Memo: biaxial strain in the (0001) plane needed to reach a target mean nearest-neighbour distance for MnCO3 (R-3c)

The task is to locate the biaxial strain in the (0001) plane at which MnCO3 (R-3c) reaches a mean nearest-neighbour distance of 1.4754 Å, with a tolerance of 0.0005 Å. Calculations were done with PET-OMat-S in UPET. Only the following settings can be checked: -3, -2, -1 and 0 %.

Starting at 0 % yields 1.4849 Å.

At this stage the value is too high. Given that stretching a crystal usually moves its atoms apart, -2 % is the setting to try. It returns 1.4785 Å.

A straight line through the last two runs reaches the target at about -3.0 %. The nearest available setting is -3 %, which gives 1.4757 Å.

Since this is within tolerance, the search ends after three runs.